Screening sheets that contain chlorine for a target effective hole mass

Calculations with r2SCAN in the unnamed code, done for one candidate at a time, are used to find which of 10 sheets that contain chlorine has an effective hole mass of 0.273 mₑ, within 0.050 mₑ. From earlier calculations, the band gap of every candidate is already known, as listed below.

| candidate | band gap (eV) |
|---|---|
| Zr8IBrN8Cl6 | 2.24 |
| Sn2SbPCl2 | 1.10 |
| Sn2BiPCl2 | 0.66 |
| Sn2AsPCl2 | 1.93 |
| CrClO | 1.64 |
| RbNbCl6 | 2.50 |
| Zr4BrN4Cl3 | 2.25 |
| Sn2PNCl2 | 0.96 |
| LiNbCl6 | 2.53 |
| Zr4IN4Cl3 | 2.23 |

Since earlier results for sheets that contain chlorine show a larger effective hole mass mostly where the band gap is larger, the candidates are chosen with this in mind.

Starting with CrClO, the calculation gives 0.893 mₑ. Since the result is too high, the next candidate has a smaller band gap. Sn2PNCl2, with 0.96 eV, gives 0.272 mₑ. That is close enough to 0.273 mₑ, so the search stops after two runs.